**Strain along [11-20] under uniaxial stress and the band gap of Ga2AsP (R3m)**

This entry tracks a search over strain along [11-20] under uniaxial stress for Ga2AsP (R3m). The target is a band gap of 1.47 eV within 0.01 eV, and each run uses HSE06@PBE in GPAW 26.7.0. Before these calculations, all crystal structures had been relaxed with PBE. Runs can be done at 0, +0.5, +1 and +1.5 % only.

First run at 0 %: 1.51 eV. With the starting run at the edge of the range and its value too high, all remaining candidates lie on one side. Result for +1 %: 1.42 eV. The target should fall at about +0.44 %, going by a straight line through the last two runs. +0.5 % is the nearest available choice and gives 1.47 eV. That is within tolerance, so the search stops here.

All runs described above are listed below in the order they were made.

| strain (%) | band gap (eV) |
|---|---|
| 0 | 1.51 |
| 1 | 1.42 |
| 0.5 | 1.47 |